Among 10 crystals of space group Pm that contain selenium, we look for an effective hole mass of 1.4 mₑ, give or take 0.1 mₑ. The candidates are calculated one after another using rev-vdW-DF2 in VASP. From earlier calculations we already know the minimum direct gap of each candidate:

\begin{tabular}{lr}
\hline
candidate & minimum direct gap (eV) \\
\hline
Ge5Sn3Se5S3 & 0.7 \\
GeSnSe2 & 0.6 \\
WMo3Te4Se4 & 0.9 \\
Hf2Se3S & 0.6 \\
WMo3Te6Se2 & 0.8 \\
W4Te5Se3 & 0.9 \\
Ge4SeS3 & 1.2 \\
Mo4Te5SeS2 & 0.9 \\
Ge7SnTe3Se5 & 0.6 \\
WMo3Se4S4 & 1.1 \\
\hline
\end{tabular}

Earlier results for crystals of space group Pm that contain selenium show that those with a larger minimum direct gap mostly have a larger effective hole mass. We use this to guide the choice.

1. Our first calculation is for WMo3Te4Se4, and it gives an effective hole mass of 1.6 mₑ.
2. Since the result is above the target, we pick a crystal with a smaller minimum direct gap, namely WMo3Te6Se2 (0.8 eV). It gives 1.4 mₑ.

That lies close enough to 1.4 mₑ, so this is the crystal the search was meant to find.